This section describes how I searched for the biaxial strain in the (0001) plane at which the density of ZnS (wurtzite) equals 3.989 g/cm³ within 0.005 g/cm³, with calculations at the Stillinger-Weber level in LAMMPS. Only 0, +1, +2 and +3 % can be used as settings.

At 0 %, the first calculation yields 4.097 g/cm³. At this point the result was too high. It is known that stretching a crystal usually lowers its density, so the next run used +2 % and gave 4.024 g/cm³.

Drawing a straight line through the two most recent results puts the target at roughly +3.0 %. The nearest setting I can use is +3 %. It gives 3.988 g/cm³. This is within the tolerance of the target, so I stopped the search here.